## Finding the share of Si replaced by Ga that gives TiSi2 (Fddd) a chosen lattice parameter a

This section looks for the share of Si replaced by Ga that gives TiSi2 (Fddd) a lattice parameter a of 4.8112 Å, allowing a tolerance of 0.0020 Å. The calculations were carried out with PBE in VASP. Because the available runs cover just 0, 4.17, 6.25 and 25 %, the question can only be answered to the resolution of these settings.

The search began with a run at 0 %, giving 4.8060 Å. The first run used the setting at one end of the available range, and the value it gave was too low. This meant that only the settings on one side of it were left to try, so the next run used 6.25 %, which gave 4.8238 Å.

The results at 0 % and 6.25 % are on either side of the target, so 4.17 % was chosen next. This gives 4.8156 Å. No setting gave a result within the tolerance. The target of 4.8112 Å lies between the results for 0 % and 4.17 %, which are neighbouring settings, but neither is close enough. The nearer of the two is 4.17 %, with 4.8156 Å, and a straight line between the two results reaches the target at about 2.3 %.